The ionisation energy of films with (11-20) faces and the search for a target value

The question is which of 11 films with (11-20) faces has an ionisation energy within 0.030 eV of 6.073 eV. Calculations with PBE+D3(BJ) in GPAW 26.7.0 are made for one candidate after another. Before these calculations, all structures were relaxed with PBE. Earlier calculations provide the band gap of the candidates. The following table summarises them.

```
candidate          crystal structure   film  band gap (eV)
Ga2InSb2P(11-20)                P3m1  4.3 Å          1.395
Mg2SeS(11-20)                   P3m1  6.2 Å          2.783
AlGaInAs3(11-20)                P3m1  8.3 Å          1.170
GaInSbP(11-20)                  P3m1  4.3 Å          1.452
Sr2AgAuBi2(11-20)              P-6m2  4.9 Å          0.635
In2SbAs(11-20)                   R3m  9.1 Å          0.675
In3As2P(11-20)                  P3m1  6.5 Å          0.639
CdSnTe3(11-20)                   R3m  8.8 Å          0.751
Ga2AsN(11-20)                   P3m1  7.3 Å          0.583
ZnCdTe2(11-20)                  P3m1  6.8 Å          1.874
AlInP2(11-20)                    R3m  8.1 Å          1.516
```

For films with (11-20) faces, earlier results link band gap and ionisation energy. Those with a larger band gap mostly have a higher ionisation energy. This relation guides the choice.

The first candidate is In3As2P(11-20). Its ionisation energy comes out as 4.943 eV.

Being below the target, this calls for a candidate with a larger band gap. ZnCdTe2(11-20), at 1.874 eV, gives 5.480 eV.

A result that is too low calls for a larger band gap. The candidate Mg2SeS(11-20) has 2.783 eV. It yields 6.064 eV.

This value is within the tolerance. The search thus ends after three runs with this crystal.